At which biaxial strain in the (0001) plane does the maximum zone-centre phonon frequency without LO shift of BN (P6_3/mmc) reach 1222 cm⁻¹, within 8 cm⁻¹? We answer this with calculations using rVV10 in VASP. Runs are available at -1, 0, +1 and +2 % and at no other settings.

A first calculation at 0 % yields 1326 cm⁻¹. The value is above the target, but a single run does not show the direction. A second run at +1 % gives 1272 cm⁻¹. The straight line through our last two points crosses the target near +1.9 %. Running at +2 %, the closest setting, gives 1220 cm⁻¹. This lies within the tolerance, so we are done.